We have 13 crystals of two elements. We want one with a minimum direct gap of 2.36 eV, give or take 0.20 eV. Each candidate is calculated separately with r2SCAN+D3(BJ) in VASP 6.6.1. Before these calculations, the structures were relaxed. The method used for that step was PBEsol.

Each candidate has a known mean atomic mass. The following table lists them.

```
candidate	structure	mean atomic mass (u)
SiO2	P4_32_12	20.0
SiO2	C2	20.0
AlN	wurtzite	20.5
ZnTe	P6_3mc	96.5
SiO2	Fddd	20.0
SiO2	P4_12_12	20.0
SnS2	I-42d	60.9
CO2	P6_422	14.7
SiO2	P6_422	20.0
SiO2	Cc	20.0
CdTe	P6_3mc	120.0
GeO2	P2_13	34.9
GeO2	P3_221	34.9
```

Earlier results for crystals of two elements show a trend. Those with a higher mean atomic mass mostly have a smaller minimum direct gap. We use this to guide our choice.

We start with CdTe. The calculation gives 1.32 eV. The target is higher than this. We move to a crystal with a lower mean atomic mass. That is SnS2, at 60.9 u. The result is 2.26 eV. This crystal is the one we wanted. The search ends after two runs.